## Screening crystals of four elements by formation energy

Among 14 crystals of four elements, we look for one with a formation energy of -0.497 eV/atom, to within 0.100 eV/atom. Candidates are calculated one after another with PBE in GPAW. Table: mean nearest-neighbour distance for each candidate, taken from earlier calculations.

| candidate | mean nearest-neighbour distance (Å) |
|---|---|
| TaWSiGe (Pmm2) | 2.5895 |
| Sr2ZrSnO6 (P4/mmm) | 2.2256 |
| Li3PSe2S2 (P-42m) | 2.2819 |
| Ba2Ti3PbO9 (P4/mmm) | 2.1631 |
| ZnCdTeSe (I2_12_12_1) | 2.5991 |
| Mn2CoCuSb2 (R3m) | 2.5247 |
| Pd3Pt3Si2Ge (P-6) | 2.5044 |
| VSiSnC (Pmm2) | 2.1180 |
| ZrTi2Sn2Pb2 (Fmmm) | 2.9569 |
| Pb4Te2SeS (Pmm2) | 3.0782 |
| HfCrCN (R3m) | 2.1594 |
| CuAu2Br2Cl (P3m1) | 2.7375 |
| In2CdSiO6 (P4/mmm) | 2.0243 |
| Zn2SiSnO6 (R3) | 1.8884 |

For crystals of four elements, earlier results link mean nearest-neighbour distance and formation energy: where the mean nearest-neighbour distance is larger, the formation energy is mostly higher. This trend guides the choice. We start with ZrTi2Sn2Pb2 and obtain 0.008 eV/atom. The value exceeds the target. A crystal with a smaller mean nearest-neighbour distance is next, ZnCdTeSe with 2.5991 Å, and it gives -0.548 eV/atom. The match is within the tolerance, so the search over crystals is complete.